Calculations with LDA in SIESTA are run on one candidate at a time to find which of 8 sheets that contain indium has an ionisation energy of 5.1 eV, within 0.1 eV. Before the calculations, the structures were relaxed using r2SCAN+D3(BJ). Earlier calculations give the following band gap for each candidate.

```json
[
  {"candidate": "GaInSe2", "form": "2 layers", "band gap (eV)": 0.985},
  {"candidate": "InTe", "form": "2 layers", "band gap (eV)": 0.924},
  {"candidate": "In2Se3", "form": "single layer", "band gap (eV)": 1.214},
  {"candidate": "InSb2S4Cl", "form": "2 layers", "band gap (eV)": 1.443},
  {"candidate": "In2SeS", "form": "2 layers", "band gap (eV)": 1.114},
  {"candidate": "In6Se5S", "form": "single layer", "band gap (eV)": 1.548},
  {"candidate": "InSe", "form": "4 layers", "band gap (eV)": 1.268},
  {"candidate": "In2TeSe", "form": "single layer", "band gap (eV)": 1.369}
]
```

Among sheets that contain indium, a larger band gap has mostly gone with a higher ionisation energy in earlier results. The choice follows this.

A first calculation, for In2Se3, gives 5.7 eV.

Above target. Next is InTe, whose band gap is smaller, at 0.924 eV. It returns 5.1 eV.

The result is close enough to the target, and the search among crystals stops here.